# Finding the strain along [001] under uniaxial stress that gives SrCaZrTiO6 (P-42c) a chosen effective hole mass

The task: find the strain along [001] under uniaxial stress at which SrCaZrTiO6 (P-42c) has an effective hole mass of 1.06 mₑ, within 0.01 mₑ. We calculate with LDA in the unnamed plane-wave code. The answer has to come from a fixed set of settings, because runs are possible only at -1, 0, +1 and +2 %.

At 0 %, our first run yields 1.10 mₑ. That is too high, and one run does not show which way to go, so we try +1 %. It gives 1.06 mₑ. This is within the tolerance, so the search stops here.